The question is at which pressure the lattice parameter a of Hf3NbC4 (Pm-3m) reaches 4.610 Å, within 0.004 Å. I answered it with PBE calculations in GPAW. Keep in mind that I can only compute at 0, 4, 8 and 16 GPa.

I started at 16 GPa and got 4.523 Å. The result so far is too low, and pressure usually shortens the lattice parameters. That points to 4 GPa, and the run there gave 4.585 Å. A linear estimate from the last two runs gives roughly −0.8 GPa, so the next run was at 0 GPa, the closest I can do, with 4.608 Å. Since this is within the tolerance, I ended the search here.

To sum up, here is each run in the sequence I carried them out:

| pressure (GPa) | a (Å) |
|---|---|
| 16 | 4.523 |
| 4 | 4.585 |
| 0 | 4.608 |